We search 10 crystals that contain indium for one with an estimated Vickers hardness of 3.9 GPa, within 0.1 GPa. One candidate at a time is calculated with PBEsol in VASP 6.6.1. The following table gives the mean nearest-neighbour distance of the candidates, taken from earlier calculations.

```
candidate         mean nearest-neighbour distance (Å)
Al3InAs3P (Amm2)                               2.4335
Al3InSb3As (R3m)                               2.5903
InBAsP (R3m)                                   2.1415
In4SbAs3 (I-42m)                               2.6609
GaInP2 (P3m1)                                  2.4054
In3SbP2 (Imm2)                                 2.5886
AlIn3Sb4 (I-42m)                               2.7322
InN (wurtzite)                                 2.1572
AlGa4InP6 (R3)                                 2.3689
In3SbAsP (Cm)                                  2.6107
```

For crystals that contain indium, earlier results give a useful rule: when the mean nearest-neighbour distance is larger, the estimated Vickers hardness is mostly lower. The choice below follows this rule.

1. Starting with In3SbP2, we obtain 4.2 GPa.
2. To lower the result, we choose a larger mean nearest-neighbour distance. The candidate In3SbAsP (2.6107 Å) gives 3.9 GPa.

This result is within the tolerance, so this is the crystal being sought.